### Tuning the mean nearest-neighbour distance of Mo2Se3S (P3m1) by biaxial strain in the (0001) plane

At which biaxial strain in the (0001) plane does the mean nearest-neighbour distance of Mo2Se3S (P3m1) reach 2.505 Å, within 0.001 Å? rev-vdW-DF2 calculations in VASP answer this. The entries for this crystal cover 0, +1, +2 and +3 % and no other settings.

The search begins at 0 % with a result of 2.498 Å. The current result is too low, and stretching a crystal usually moves its atoms apart. The search therefore moves to +1 %. This gives 2.505 Å. This satisfies the tolerance. No more settings are tried.